Aim of this series: the biaxial strain in the (11-20) plane giving Al2GaAs3 (P3m1) a density of 4.26 g/cm³ within 0.01 g/cm³, found from runs with LDA in VASP 6.6.1. Settings available for the runs: 0, +0.8, +1.6 and +2.4 %. Nothing in between could be run.

A first calculation at 0 % gave 4.31 g/cm³. Since the value was too high and stretching a crystal usually lowers its density, the setting was moved to +0.8 %. That run gave 4.26 g/cm³. This result was close enough to the target of 4.26 g/cm³, within the tolerance, and the search was finished.